Calculations with PET-OMAD-S (UPET) were used to establish which share of P replaced by As brings the Young's modulus of SnP (rock salt) to 102.6 GPa, with a tolerance of 2.0 GPa. Runs are restricted to 0, 25, 50, 75 and 100 %.

Starting at 0 %, the calculation yields 109.7 GPa.

The first run was made at one end of the available range, and its result was too high. Only settings on one side of it therefore remain, and the next run uses 50 %, which gives 93.7 GPa.

A straight line through the last two runs reaches the target at about 22 %. The nearest available setting is 25 %, which gives 102.2 GPa.

This lies within the tolerance, so the search ends here.